Which of the 8 crystals of four elements reaches a Young's modulus of 106 GPa, within 4 GPa, follows from calculations with MACE-MPA-0 in MACE 0.3.16, run for one candidate at a time. The table below lists the volume per atom for each candidate, taken from earlier calculations.

```json
[
  {"candidate": "Zn5TeSe2S2", "structure": "Imm2", "volume per atom (Å³)": 23.367},
  {"candidate": "CoNi2AgGe4", "structure": "Pm", "volume per atom (Å³)": 14.808},
  {"candidate": "Zr4HfVN6", "structure": "Pm", "volume per atom (Å³)": 11.646},
  {"candidate": "Mg2ZnGeO4", "structure": "P2/m", "volume per atom (Å³)": 10.873},
  {"candidate": "HfTiCo4Ge4", "structure": "Cmmm", "volume per atom (Å³)": 14.357},
  {"candidate": "Al4Ga4Sb3As5", "structure": "Pm", "volume per atom (Å³)": 25.744},
  {"candidate": "Hf2NbSiC4", "structure": "P3m1", "volume per atom (Å³)": 14.360},
  {"candidate": "BaZrAl2O6", "structure": "P2_1/c", "volume per atom (Å³)": 14.257}
]
```

Among crystals of four elements, a larger volume per atom mostly goes with a lower Young's modulus, according to earlier results. The search uses this to choose candidates.

1. The first candidate is Zn5TeSe2S2. Its Young's modulus is 64 GPa.
2. Too low. A candidate with a smaller volume per atom follows, namely CoNi2AgGe4 at 14.808 Å³, and yields 105 GPa.

This crystal meets the target of 106 GPa, so no further candidate follows.